### Sc2GaInO6 (P-3m1) with the strain along [0001] under uniaxial stress varied to match a required uniaxial stress

Task: find the strain along [0001] under uniaxial stress that gave Sc2GaInO6 (P-3m1) a uniaxial stress of 1.69 GPa, to within 0.30 GPa. The calculations were done with PBE in CP2K. Calculations were limited to the settings -1.5, -0.75, +0.75 and +1.5 %.

We began at −0.75 % and obtained −1.66 GPa.
At this stage the value was too low. It is known that more stretching needs more tensile stress. The search therefore continued with +0.75 %, and the result was 1.65 GPa.
The value was within the tolerance of the target, which ended the search.